The question is which strain along [010] under uniaxial stress gives SiSn (Cm) a volume per atom of 27.13 Å³, with a tolerance of 0.02 Å³. Runs with SevenNet-l3i5 in SevenNet settle it. We can run the calculation only at -3, -2, -1 and 0 %.

We start the search at 0 %, which gives 27.22 Å³.

The value so far is too high. Since stretching a crystal usually gives it more volume, the next run moves to −1 %, which gives 27.12 Å³.

This lies within the tolerance, and the search ends after two runs.

To reach exactly 27.13 Å³, interpolation between the runs suggests about −0.90 %.